I used r2SCAN in GPAW to find which of 13 films that contain sulfur reaches an ionisation energy of 3.34 eV. The tolerance was 0.10 eV, and each run covered one candidate. I looked up the mean nearest-neighbour distance for each candidate in earlier calculations. The table below lists them.

| candidate | crystal structure | film | mean nearest-neighbour distance (Å) |
|---|---|---|---|
| SrS(110) | rock salt | 8.5 Å | 2.90 |
| ZnS(001) | P4_2/mnm | 7.6 Å | 2.25 |
| Li2S(110) | antifluorite | 10.1 Å | 2.42 |
| Ga2SeS(110) | Pmn2_1 | 10.4 Å | 2.34 |
| AlGaS3(010) | Cc | 12.8 Å | 2.23 |
| KCrS2(11-20) | R-3m | 7.2 Å | 2.53 |
| CdPbSeS(11-20) | P3m1 | 4.1 Å | 2.70 |
| Cd2SeS(100) | Pmn2_1 | 8.4 Å | 2.52 |
| BaS(11-20) | NiAs type | 4.4 Å | 3.00 |
| MgCdSeS(11-20) | P3m1 | 6.3 Å | 2.46 |
| K2S(111) | antifluorite | 8.6 Å | 3.20 |
| CdS(10-10) | NiAs type | 9.9 Å | 2.68 |
| Ga2GeS(110) | I-42d | 15.8 Å | 2.41 |

Earlier results tell us something about films that contain sulfur. When the mean nearest-neighbour distance is larger, the ionisation energy is mostly lower. I relied on that.

I started with Cd2SeS(100), which gives 6.11 eV. That is too high. So the next candidate has a larger mean nearest-neighbour distance: K2S(111), at 3.20 Å. It gives 3.32 eV. So this is the crystal that meets 3.34 eV.